BeSe (zinc blende): the biaxial strain in the (001) plane required for a prescribed minimum direct gap

Calculations at the HSE06@PBE level in GPAW 26.7.0 were used to locate the biaxial strain in the (001) plane at which BeSe (zinc blende) attains a minimum direct gap of 5.54 eV, to within 0.01 eV. Structural relaxation preceded these calculations and was done with PBEsol. Runs can be carried out only at -2.25, -1.5, -0.75 and 0 %, with no intermediate settings.

At -2.25 %, the initial run returns 5.63 eV. With the first run placed at one end of the range of settings and its result too high, all remaining candidates lie on a single side. Among them, -1.5 % comes next, and it gives 5.59 eV.

The linear estimate based on the last two runs is about -0.56 %, and the closest setting that can be used, -0.75 %, gives 5.55 eV. The result lies close enough to 5.54 eV to fall within the tolerance, and no further runs are needed.